Screening crystals of three elements by effective electron mass

Among 12 crystals of three elements, one with an effective electron mass of 0.350 mₑ within 0.020 mₑ is the goal. We compute the effective electron mass candidate by candidate with r2SCAN in VASP. Before these calculations, the crystal structures had been relaxed with r2SCAN+rVV10. For each candidate, earlier calculations already provide the band gap. The following table summarises these values.

| candidate | band gap (eV) |
|---|---|
| B2PN (Amm2) | 0.63 |
| GeBi2Se4 (R3m) | 0.35 |
| Pb3SO6 (Cmcm) | 3.09 |
| Sc2Ge2O5 (P-3m1) | 1.12 |
| Ge5Sn3Se8 (P1) | 0.98 |
| HgPbS2 (P3m1) | 1.00 |
| ZnSnO2 (P4mm) | 1.78 |
| Sr3PbO4 (Amm2) | 2.22 |
| MgPbO2 (P4mm) | 2.16 |
| SrPbO2 (Pmc2_1) | 1.73 |
| CdPbO2 (P4mm) | 0.47 |
| Ge2Sb2Se5 (P-3m1) | 0.34 |

The search draws on a trend among crystals of three elements: in earlier results, those with a larger band gap mostly show a larger effective electron mass.

First in line is MgPbO2, with a calculated effective electron mass of 0.414 mₑ. The value lies above the target, and ZnSnO2, with a smaller band gap of 1.78 eV, comes next. The calculation yields 0.502 mₑ. The result for ZnSnO2 runs against the rule of thumb and moves away from the target. Since the band gap is not the whole story, the search carries on. To bring the result down, the next candidate is Sc2Ge2O5, whose band gap of 1.12 eV is smaller. It gives 0.598 mₑ. Against expectation, Sc2Ge2O5 lands further from the target. The band gap alone does not govern the result, so we keep searching. Since the value is too high, the search moves to Ge2Sb2Se5, whose band gap is smaller at 0.34 eV. Its result is 0.164 mₑ. From the last two results, a linear estimate places the target at a band gap of about 0.67 eV. We choose B2PN, whose band gap of 0.63 eV is nearest, and obtain 0.407 mₑ. A linear estimate calls for a band gap of about 0.56 eV. The nearest candidate still untried is CdPbO2, at 0.47 eV, and its result is 0.352 mₑ. This crystal is the one the search looks for, so the search ends.